This page records a search among 12 crystals of space group Cm for a minimum direct gap of 1.054 eV (tolerance 0.060 eV). Each candidate was calculated individually with r2SCAN as implemented in the unnamed code. Before these calculations, all structures were relaxed with PBEsol.

For every candidate, the mean atomic mass is known beforehand and given below.

| candidate | mean atomic mass (u) |
|---|---|
| ScGa2In3N6 | 51 |
| Ga2In2SbP3 | 73 |
| Al2GaInSe6 | 71 |
| ZnCd2HgSe4 | 101 |
| ZnCd5O6 | 60 |
| AlGa4InAs2P4 | 58 |
| ZnSn5O6 | 63 |
| In2SiGeO7 | 40 |
| VGaC2 | 36 |
| GeSnTe2 | 112 |
| Ge2Bi2Te5 | 133 |
| AlIn4Sb2P3 | 82 |

Within crystals of space group Cm, the mean atomic mass and the minimum direct gap have mostly moved in opposite directions in earlier results, those with a higher mean atomic mass having a smaller minimum direct gap. The next candidate is chosen accordingly.

Starting with ZnSn5O6, the result is 1.147 eV. The value lies above the target. Al2GaInSe6, whose mean atomic mass is higher at 71 u, is therefore calculated next and gives 1.079 eV. This is the crystal that was looked for, and the search concludes after two runs.